## Finding the pressure at which AlBPN (P-6m2) reaches a set lattice parameter a

At which pressure does the lattice parameter a of AlBPN (P-6m2) reach 3.157 Å, within 0.001 Å? I answer this with PBE+D3(BJ) calculations in Quantum ESPRESSO. In this workflow I am limited to the settings 0, 1, 2 and 4 GPa.

My first run is at 0 GPa and gives 3.161 Å. So far the result has been too high. Pressure usually shortens the lattice parameters, which is why I chose 1 GPa for the next run. The result was 3.156 Å. The search is complete after two runs, as the result falls within the tolerance.